We search for the biaxial strain in the (0001) plane that sets the density of Ag (hcp) to 10.27 g/cm³ within 0.01 g/cm³. Each run uses r2SCAN in the unnamed plane-wave code. Calculations are available only at -0.5, 0, +0.5 and +1 %.

We start at 0 %. This gives 10.33 g/cm³. The result to date is too high. The next step follows from the fact that stretching a crystal usually lowers its density. Setting +1 % gives 10.21 g/cm³. A straight line through the last two runs reaches the target near +0.50 %. The nearest available setting is +0.5 %. It gives 10.27 g/cm³. The search is complete after three runs, as this result lies within the tolerance.